The aim is to identify, among 10 crystals of space group P4_2/mnm, one whose formation energy equals -1.403 eV/atom within 0.080 eV/atom. Each candidate is calculated separately in SevenNet using SevenNet-l3i5.

The mean atomic mass of each candidate is already known and is listed below.

| candidate | mean atomic mass (u) |
|---|---|
| Ga3Os | 99.8 |
| LuPt4P2 | 145.3 |
| TiO2 | 26.6 |
| ZnSe | 72.2 |
| TaO2 | 71.0 |
| LuNi4P2 | 67.4 |
| LuPd4P2 | 94.7 |
| ZnO | 40.7 |
| MgSb2O6 | 40.4 |
| BeO | 12.5 |

Among crystals of space group P4_2/mnm, earlier results indicate that a higher mean atomic mass mostly goes with a higher formation energy. The choice of candidates follows this trend.

BeO is taken as the starting candidate, and its formation energy is found to be -2.745 eV/atom.

With the value too low, LuNi4P2 is chosen next for its higher mean atomic mass of 67.4 u. The calculation returns -0.865 eV/atom.

A linear estimate from the two most recent results places the target near a mean atomic mass of 51.7 u. The closest remaining candidate is ZnO (40.7 u), which yields -1.415 eV/atom.

The search ends with ZnO, which gives -1.415 eV/atom and thus lies within the tolerance. In all, three runs were made.